# Finding the strain along the line at right angles to a shortest lattice vector under uniaxial stress that gives GaInSeS (single layer) a target band gap

For GaInSeS (single layer), which strain along the line at right angles to a shortest lattice vector under uniaxial stress brings the band gap to 1.30 eV, within 0.01 eV? Each trial is a PBE calculation in GPAW 26.7.0. The available settings are 0, +1.2, +2.4 and +4.8 %. There are no runs at any other setting.

At +2.4 %, the result is 1.25 eV. Too low, and one run alone gives no direction. At 0 % the result is 1.34 eV. Draw a straight line through the last two points: it hits the target near +1.1 %. We take +1.2 %, the closest setting, and get 1.30 eV. That is close enough to 1.30 eV, within the tolerance, so the search ends after three runs.

The table below repeats each run from the text above, in chronological order.

```
strain (%)	band gap (eV)
2.4	1.25
0	1.34
1.2	1.30
```